The problem is to find the pressure at which the minimum direct gap of CdTe (wurtzite) reaches 0.861 eV, within 0.008 eV. Calculations with vdW-DF-cx in SIESTA 5.4.2 are used to answer it. Only the settings 0, 0.5, 1, 1.5 and 2 GPa may be used for runs. Intermediate values are not accessible.

At 0 GPa, the initial run gives 0.823 eV. The first run was placed at one end of the range of settings, and its result came out too low. Only settings on one side are left to try, so the search moves to 1 GPa, which gives 0.898 eV.

A linear estimate from the last two results places the target near 0.51 GPa. We therefore run at 0.5 GPa, the nearest setting available, and obtain 0.859 eV. The result is within the tolerance, so the target of 0.861 eV is met and no further runs are needed.